We look for an energy of the first bright exciton of 7.5 eV, within 0.2 eV, among 9 crystals that contain oxygen. Each candidate is calculated in turn with HSE06+BSE in VASP 6.6.1. Before these calculations, the structures had been relaxed with r2SCAN.

Here are the refractive indices at 589 nm with excitons of all candidates, taken from earlier calculations.

| candidate | structure | refractive index at 589 nm, with excitons |
|---|---|---|
| NaBO2 | I-42d | 1.68 |
| HfO2 | I4_1/amd | 2.07 |
| ScVO4 | I4_1/a | 2.43 |
| Al2O3 | Cmc2_1 | 1.65 |
| YCuO2 | R-3m | 2.35 |
| SeO2 | P2_12_12_1 | 2.19 |
| HfGeO4 | I4_1/a | 2.11 |
| BeO | wurtzite | 1.78 |
| CaO | rock salt | 2.04 |

For crystals that contain oxygen, earlier results suggest that refractive index at 589 nm with excitons and energy of the first bright exciton move in opposite directions: a higher refractive index at 589 nm with excitons usually means a lower energy of the first bright exciton. This is how the candidates are chosen. The search begins with SeO2, whose energy of the first bright exciton is 3.8 eV. Below the target. Next is NaBO2, with a refractive index at 589 nm with excitons of 1.68, which is lower. The calculation gives 7.4 eV. That matches the target 7.5 eV within the tolerance, and the search ends after two runs.